**On the biaxial strain in the (001) plane required for a prescribed volume per atom of NiAg2Sn (Pm)**

We determine the biaxial strain in the (001) plane at which the volume per atom of NiAg2Sn (Pm) reaches 16.519 Å³ to within 0.020 Å³, using PBEsol calculations performed with the unnamed plane-wave code. The available runs are restricted to settings of 0, +0.75, +1.5 and +2.25 %.

An initial calculation at 0 % yields 16.315 Å³. The current value is too low. As stretching a crystal usually gives it more volume, the appropriate next setting is +1.5 %, for which the calculation returned 16.511 Å³. The result agrees with the target of 16.519 Å³ within the tolerance, which concludes the search.